Target: a formation energy of −0.47 eV/atom, within 0.07 eV/atom. Candidates: 12 crystals that contain cadmium. Method: PBEsol in VASP 6.6.1, one candidate per run. The volume per atom of the candidates, from earlier calculations, is listed below.

| candidate | volume per atom (Å³) |
|---|---|
| LiCdPtSn (F-43m) | 17.2 |
| Mg2ZnCdO4 (P-4m2) | 12.8 |
| Cd2Hg2TeSe3 (P3m1) | 30.1 |
| CdCuO2 (P4/nmm) | 13.6 |
| Zn2CdO3 (Imm2) | 13.1 |
| Cd2Pb4TeSe4S (Amm2) | 27.1 |
| MnCdO2 (P3m1) | 14.6 |
| CdP2 (I4_122) | 21.7 |
| ScTaCdAs (Pmmn) | 20.0 |
| Cd2HgF6 (Immm) | 13.5 |
| MgCdGe2O4 (R3m) | 13.9 |
| CaLaCd4 (F-43m) | 24.6 |

This trend holds for crystals that contain cadmium in earlier results: a larger volume per atom mostly means a higher formation energy. It guides the next choice.

We start with CaLaCd4. It gives −0.34 eV/atom. Too high, so a crystal with a smaller volume per atom is tried: CdP2, at 21.7 Å³, which gives −0.11 eV/atom. The result for CdP2 moved away from the target, against the rule of thumb. So volume per atom is not all that counts. The search goes on. Since the value is too high, we try LiCdPtSn. Its volume per atom of 17.2 Å³ is smaller. The result is −0.50 eV/atom. The result for LiCdPtSn is −0.50 eV/atom, within the tolerance. The search needed three runs.